I now ask what biaxial strain in the (001) plane brings the density of TiN (rock salt) to 5.466 g/cm³, allowing a tolerance of 0.010 g/cm³. To find out, I carried out a series of PBEsol calculations in Quantum ESPRESSO. The available data are limited to the settings -1.5, -0.75, 0, +0.75 and +1.5 %.

At 0 %, the starting point, the result is 5.529 g/cm³. The search has so far produced a value that is too high. As stretching a crystal usually lowers its density, the setting to try next is +0.75 %. Its result is 5.465 g/cm³. This lies within the tolerance of the target, so I end the search here, after two runs. By interpolation, the setting that gives exactly 5.466 g/cm³ lies near +0.738 %.